Using PBE in VASP, we calculate the Young's modulus of 12 crystals that contain indium one at a time until one reaches 59.6 GPa, within 8.0 GPa. Previous calculations supply the mean nearest-neighbour distance for all candidates, which the table shows.

```
candidate          mean nearest-neighbour distance (Å)
Al2InP3 (P3m1)                                    2.41
YScIn2N4 (Pmm2)                                   2.32
ScInSi2O7 (C2)                                    1.73
AlIn3As4 (P-43m)                                  2.57
Al2InP3 (Imm2)                                    2.41
AlInAs2 (R3m)                                     2.53
Lu2InN3 (Immm)                                    2.35
GaIn2P3 (I-4m2)                                   2.49
AlGaIn2P4 (P-4m2)                                 2.45
In2SeS2 (C2)                                      2.62
AlInB2N4 (Pm)                                     1.62
ScInN2 (P-3m1)                                    2.30
```

The choice follows a trend seen in earlier results for crystals that contain indium. Those with a larger mean nearest-neighbour distance mostly have a lower Young's modulus.

For AlInB2N4, our first candidate, the Young's modulus is 191.7 GPa. Too high. A larger mean nearest-neighbour distance should help, so we try ScInN2 (2.30 Å) and get 282.4 GPa. Contrary to the rule of thumb, ScInN2 takes us further from the target. Clearly, the mean nearest-neighbour distance is not all that counts. Since the value lies above the target, we move to a larger mean nearest-neighbour distance and take In2SeS2, at 2.62 Å. It yields 53.7 GPa. So this is the crystal we want. The search takes three runs in total.